**Screening crystals that contain sulfur by minimum direct gap**

Which of these 13 crystals that contain sulfur has a minimum direct gap of 3.727 eV, within 0.070 eV? I calculate the minimum direct gap one candidate at a time, with PBE+rVV10L in VASP. I relaxed all crystal structures with PBEsol before these calculations.

The mean atomic mass is known in advance for all candidates:

| candidate | structure | mean atomic mass (u) |
|---|---|---|
| Cd4TeSe2S | Pm | 95.91 |
| ZnS | P6_3mc | 48.72 |
| PbS2O5 | P2_1/c | 43.91 |
| BeCd5Se3S3 | P3m1 | 75.35 |
| ZrSnS4 | I-4 | 56.36 |
| Zr3HfS8 | C2/c | 59.05 |
| ZnCdSeS | R3m | 72.21 |
| MgInS2I | P2/m | 66.03 |
| Ti2GaTlS6 | Pmm2 | 56.22 |
| MgCd5Se3S3 | P3m1 | 76.62 |
| Zn2GaCuS4 | I-42m | 49.03 |
| ZnCd5Se3S3 | P3m1 | 80.04 |
| Pb2SeS | R-3m | 131.36 |

For crystals that contain sulfur, I know from earlier results that the minimum direct gap is mostly smaller when the mean atomic mass is higher. I pick candidates accordingly.

1. I begin with ZnS and get a minimum direct gap of 2.191 eV.
2. Below target. The next choice is PbS2O5, with a lower mean atomic mass of 43.91 u, giving 3.702 eV.

This crystal fits, which ends the search.